Target: a density of 7.745 g/cm³ ± 0.100 g/cm³ for Ba2SrTi3O9 (Cmmm). Parameter varied: share of Ti replaced by Hf. Method: PBEsol, VASP. Only the settings 0, 33.3, 66.7 and 100 % are available for the calculations.

First setting: 33.3 %. Result: 6.695 g/cm³.

This is too low. As the direction is not yet known, a second run is made at 66.7 %, giving 7.480 g/cm³.

Not far enough yet. The next setting, 100 %, lies further in the same direction and returns 8.189 g/cm³.

No setting meets the tolerance. The target of 7.745 g/cm³ lies between the results for the neighbouring settings 66.7 % and 100 %, but neither result is close enough. The nearer is 66.7 %, with 7.480 g/cm³. A straight line between the two results reaches the target at about 79 %.

All calculations performed are summarised in the following table, in chronological order.

| share replaced (%) | density (g/cm³) |
|---|---|
| 33.3 | 6.695 |
| 66.7 | 7.480 |
| 100 | 8.189 |